Which of 11 crystals that contain indium has a volume per atom of 23.61 Å³, within 0.40 Å³? The volume per atom is calculated with PBEsol+D3 in SIESTA 5.4.2, one candidate at a time. The mean atomic mass of each candidate is already known and is listed in the table below.

```
candidate          mean atomic mass (u)
In2SbAs (P3m1)                      107
GaIn2Sb3 (I-4m2)                    111
Al2InSb3 (P3m1)                      89
Ga3In2Sb5 (I-4m2)                   105
AlGa3In2N6 (P31m)                    46
Al2InAs3 (P3m1)                      66
Ga3In2As5 (I-4m2)                    81
Ga3In2P5 (I-4m2)                     59
GaIn2P3 (I-4m2)                      65
AlInAsP (R3m)                        62
In4Se3S (P2_1)                       91
```

To choose among the candidates, we use what earlier results for crystals that contain indium show: a higher mean atomic mass mostly comes with a larger volume per atom. The search starts with In2SbAs, which gives 31.28 Å³. Since the result lies above the target, we turn to a crystal with a lower mean atomic mass. This is Ga3In2As5, at 81 u, and it gives 24.87 Å³. The value is too high. A lower mean atomic mass should help, so Al2InAs3 (66 u) is next. Its result is 24.57 Å³. That is too high, so the next candidate has a lower mean atomic mass: AlInAsP, with 62 u. It gives 23.98 Å³. This is close enough to 23.61 Å³, so this crystal is the answer to the search.